Search over thickness of a film with (001) faces for the target ionisation energy of AgCl (rock salt)

We looked for the thickness of a film with (001) faces at which the ionisation energy of AgCl (rock salt) comes to 5.652 eV, allowing a tolerance of 0.010 eV. Each run used r2SCAN in VASP 6.6.1. Bear in mind that we can only look at 5.5, 11.1, 16.6 and 22.2 Å, since those are the settings for which runs can be done here.

The first run, at 11.1 Å, gives 5.768 eV. That is too high, and one run alone does not show which way to move, so a second run was made at 5.5 Å. It gives 6.004 eV. That moved away from the target. Going the other way, to 16.6 Å, gives 5.683 eV. That moved toward the target without reaching it. Going further, to 22.2 Å, gives 5.659 eV. This is within the tolerance of the target, so the search stops here after four runs.